### Tuning the lattice parameter a of SnO2 (rutile) by share of O replaced by F

I want to find the share of O replaced by F at which SnO2 (rutile) has a lattice parameter a of 4.84 Å, within 0.01 Å. For this, I run PBE calculations in VASP 6.6.1. My calculations are restricted to the settings 0, 6.25, 12.5 and 25 %, so I cannot evaluate any value in between.

My first calculation is at 25 %, with a result of 5.09 Å. 6.25 % is my second choice: the first run sat at one end of the available settings and returned a value that was too high, so the remaining options all lie on one side. The run with 6.25 % gives 4.87 Å. The direction was right, but the step too short. At 0 %, further on, the result is 4.83 Å. That meets the target of 4.84 Å within the tolerance, and the search ends after three runs.

Below, the runs described in this protocol are given in the order in which I made them.

| share replaced (%) | a (Å) |
|---|---|
| 25 | 5.09 |
| 6.25 | 4.87 |
| 0 | 4.83 |